Task: among 11 crystals of three elements, find one with a Debye temperature of 436 K, within 30 K. Method: GFN1-xTB. Program: tblite 0.8.0. One candidate per run.

Known mean atomic mass of the candidates:

```
candidate,structure,mean atomic mass (u)
Al4GaAs5,Imm2,55
GaInP2,Cm,62
Ag2BrCl,P4/mmm,83
B2PN,R3m,17
Al4AsP3,Amm2,34
Co3RhSi4,R3,49
AlGa5As6,R3,69
B6AsP5,Cm,25
MgGa2O4,Imma,33
In5P4N,R3m,71
Al8As7P,P3m1,48
```

Earlier data on crystals of three elements: mean atomic mass and Debye temperature mostly move in opposite directions. So a higher mean atomic mass points to a lower Debye temperature. This guides the selection. Al4GaAs5 is calculated first. The Debye temperature is 309 K. Below the target. Next candidate: Al8As7P, with a lower mean atomic mass of 48 u. Result: 335 K. The last result is too low, so the search moves to a lower mean atomic mass. Al4AsP3 (34 u) gives 437 K. The candidate Al4AsP3 gives 437 K, which meets the target of 436 K. The search used three runs.